The task is to find, among 9 crystals that contain silicon, a crystal with a band gap of 4.414 eV to within 0.200 eV. Each candidate is calculated in turn with r2SCAN in GPAW 26.7.0. All structures had previously been relaxed with PBE, a different method from the one used for the properties.

The mean atomic mass is already known for every candidate and is listed in the table below.

| candidate | mean atomic mass (u) |
|---|---|
| TiSiO4 (P2) | 23.32 |
| VCoSi (half-Heusler) | 45.99 |
| SiGe (Cm) | 50.36 |
| PdPtSi2 (Cc) | 89.42 |
| Si3GeC2 (P3m1) | 30.15 |
| HfSiO4 (P-4m2) | 45.10 |
| WSi2GeO8 (Pm) | 36.72 |
| CeYCu4Si2Ge2 (P4mm) | 68.46 |
| MgSiO3 (C2/c) | 20.08 |

Since earlier results for crystals that contain silicon show a higher mean atomic mass mostly accompanying a smaller band gap, the search among them relied on this tendency. For the first candidate, CeYCu4Si2Ge2, the calculation gives 0.000 eV. The result is below the target, so MgSiO3, with a lower mean atomic mass of 20.08 u, is calculated next and gives 5.326 eV. Following a linear estimate of about 28.36 u for the mean atomic mass, we choose Si3GeC2, the closest remaining candidate at 30.15 u, and obtain 0.000 eV. A linear estimate from the last two results places the target near a mean atomic mass of 21.80 u, so we take TiSiO4, the closest remaining candidate at 23.32 u, which yields 4.336 eV. This crystal therefore meets the target of 4.414 eV, which completes the search after four runs.